A screen of crystals with the half-Heusler structure for a chosen transverse speed of sound

The task was to find a crystal with a transverse speed of sound of 3.3 km/s, within 0.1 km/s, among 15 crystals with the half-Heusler structure. Calculations used r2SCAN in GPAW 26.7.0, one crystal after another. The mean atomic mass was already known for every candidate. It is listed below.

```
candidate  mean atomic mass (u)
NbFeSb                       90
ScAuSn                      120
ScNiP                        45
LiGaGe                       50
LiAlGe                       36
LiInSn                       80
CaMgGe                       46
ScNiBi                      104
LuAuSn                      164
LiGaSi                       35
YPdBi                       135
LiCdBi                      109
YNiSb                        90
LiMgAl                       19
TiOsTe                      122
```

Among crystals with the half-Heusler structure, a higher mean atomic mass had mostly gone with a lower transverse speed of sound in earlier results. We used this to choose.

First came ScNiP. Its transverse speed of sound was 4.0 km/s. That was too high. So a crystal with a higher mean atomic mass came next: LiInSn, with 80 u. It gave 2.3 km/s. From the last two results, a straight line pointed to a mean atomic mass near 59 u. We took LiGaGe, whose mean atomic mass was 50 u. It gave 3.0 km/s. That was too low. So a crystal with a lower mean atomic mass came next: CaMgGe, with 46 u. It gave 3.3 km/s. This was the crystal we were looking for. The search stopped.